The aim is to find which of 12 crystals of space group P2_1/m has a mean nearest-neighbour distance of 2.57 Å, to within 0.03 Å. The mean nearest-neighbour distance is calculated for one candidate at a time with PBEsol in SIESTA.

Known values of mean atomic mass for the candidates are as follows.

| candidate | mean atomic mass (u) |
|---|---|
| WMoO6 | 47.0 |
| Ba2GeSe2S2 | 81.3 |
| YSc2N3 | 36.8 |
| TiTaCo2Si2 | 67.1 |
| Li4H3ClO3 | 10.4 |
| Ni2Pt | 104.2 |
| TiNbCo2Si2 | 52.5 |
| TiVCo2Si2 | 45.5 |
| TiMoS3 | 48.0 |
| CuAg | 85.7 |
| Ge2SiN4 | 32.8 |
| TiCo2MoSi2 | 53.0 |

The choice is guided by earlier results for crystals of space group P2_1/m: in these, the mean nearest-neighbour distance is mostly larger where the mean atomic mass is higher.

The search starts with TiTaCo2Si2, which gives 2.38 Å. The value is below the target. The next candidate has a higher mean atomic mass: Ba2GeSe2S2, at 81.3 u, which gives 2.53 Å. The last two results, joined by a straight line, reach the target at a mean atomic mass of approximately 85.1 u. The next candidate is therefore CuAg (85.7 u), giving 2.57 Å. The search is complete after three runs, as this is the crystal sought.